Finding the thickness of a film with (001) faces that gives TiSi (Pnma) a target density of states near the Fermi level

Target: a density of states near the Fermi level of 1.26 states/eV per atom for TiSi (Pnma), give or take 0.02 states/eV per atom. The setting to find is the thickness of a film with (001) faces. Calculations are done with PBEsol in FLEUR. The geometries come from an earlier relaxation with PBE, not from the method used for the values. The available settings are 5, 7.5, 10 and 12.5 Å. There are no runs at any other setting.

Starting point: 12.5 Å, which gives 0.80 states/eV per atom. Too low at an extreme setting means the search can only move one way. The next run uses 7.5 Å and returns 1.06 states/eV per atom. Right direction, too short a step. So we go on to 5 Å, which gives 1.26 states/eV per atom. That is within the tolerance, so the search stops here.